We have 11 crystals of space group Imm2 and want one with an effective hole mass of 2.45 mₑ, give or take 0.09 mₑ. Each candidate gets its own GLLB-SC calculation in GPAW. All calculations start from crystal structures that PBE has already relaxed. Each candidate's minimum direct gap comes from earlier calculations and appears in the table below.

```
candidate	minimum direct gap (eV)
SiGeC14	2.35
AlGa2As3	1.39
HfTi2GeO8	3.50
MgZnPbS3	2.53
Si3Ge3N8	3.81
ScPb2SbO6	4.99
Zr2HfGeO8	4.63
HfGeSn2O8	3.51
Zn4HgTe5	1.04
Ga5SbP4	1.01
AlGa4P5	2.77
```

Earlier data on crystals of space group Imm2 suggest that the minimum direct gap and the effective hole mass rise together: a larger minimum direct gap mostly comes with a larger effective hole mass. The choice of candidates follows this. First up is Ga5SbP4, yielding 0.29 mₑ. To raise the value, we try Zr2HfGeO8, with a minimum direct gap of 4.63 eV, which is larger. It returns 2.40 mₑ. This is the crystal the search is after, found after two runs.